The task is to find, among 13 crystals of two elements, a crystal with a volume per atom of 12.801 Å³, to within 0.700 Å³. Each candidate is calculated separately with LDA in CP2K. Below, the candidates are listed with their known mean atomic mass.

| candidate | mean atomic mass (u) |
|---|---|
| Al2O3 (Pbcn) | 20 |
| SnSe (rock salt) | 99 |
| Hg3Sb2 (Pn-3m) | 169 |
| GaSb (P4/nmm) | 96 |
| TiAl2 (I4_1/amd) | 34 |
| La3Pb7 (Cmmm) | 187 |
| BP (wurtzite) | 21 |
| Cd3P2 (Pn-3m) | 80 |
| Si5Pb3 (Amm2) | 95 |
| InN (WC type) | 64 |
| Si2Sn (antifluorite) | 58 |
| Ni2Sn (P6_3/mmc) | 79 |
| GaSe (zinc blende) | 74 |

Among crystals of two elements, a higher mean atomic mass has mostly gone with a larger volume per atom in earlier results. The search uses this to choose candidates. The search begins with Hg3Sb2, which gives 30.129 Å³. The value is too high. InN, with a lower mean atomic mass of 64 u, comes next and gives 12.877 Å³. The result matches the target of 12.801 Å³, so this is the crystal sought. The search ends after two runs.